Which biaxial strain in the (111) plane gives RbZnF3 (cubic perovskite) a density of 4.62 g/cm³, within 0.01 g/cm³? Runs with SevenNet-l3i5 in SevenNet 0.13.0 are carried out until this is settled. Runs are available at 0, +0.5, +1 and +1.5 % and at no other settings.

A first calculation is made at 0 %. The result is 4.71 g/cm³. It is known that stretching a crystal usually lowers its density. With the present value too high, the search therefore continues with +0.5 %, and the result is 4.68 g/cm³. From the last two runs, a linear estimate gives about +1.50 %. The next run is made at +1.5 %, the setting closest to it, with the result 4.62 g/cm³. This result lies within the tolerance of the target, and the search ends here.